# Searching crystals of space group C2 for a given maximum zone-centre phonon frequency without LO shift

The question is which of these 12 crystals of space group C2 has a maximum zone-centre phonon frequency without LO shift of 419 cm⁻¹, within 20 cm⁻¹. The maximum zone-centre phonon frequency without LO shift is calculated with PET-MAD-S 1.6 in UPET, one candidate at a time.

The mean nearest-neighbour distance of each candidate is already known from earlier calculations:

| candidate | mean nearest-neighbour distance (Å) |
|---|---|
| ZnCdBi4Se8 | 2.65 |
| Zr3Ge3N8 | 1.89 |
| Si8Ge7C | 2.24 |
| Au4N3F3 | 2.03 |
| Al5As2P3 | 2.39 |
| Ga4As3F3 | 2.08 |
| Si2Ge3PbN8 | 1.78 |
| Zn2Sn2AsP3 | 2.43 |
| Nb2VCN2 | 2.17 |
| TiNbSi3Ge | 2.56 |
| Hf3Ge3N8 | 1.88 |
| MgAlInTe2S2 | 2.43 |

The choice follows a trend seen in earlier results for crystals of space group C2: those with a larger mean nearest-neighbour distance mostly have a lower maximum zone-centre phonon frequency without LO shift.

1. The search begins with Si2Ge3PbN8, which gives 950 cm⁻¹.
2. To bring the value down, the next candidate has a larger mean nearest-neighbour distance: Zn2Sn2AsP3 (2.43 Å). The result is 332 cm⁻¹.
3. From the last two results, the linear estimate is a mean nearest-neighbour distance of about 2.34 Å. Among those left, Al5As2P3 is nearest with 2.39 Å. It gives 423 cm⁻¹.

That matches the target within the tolerance, so the search stops with this crystal.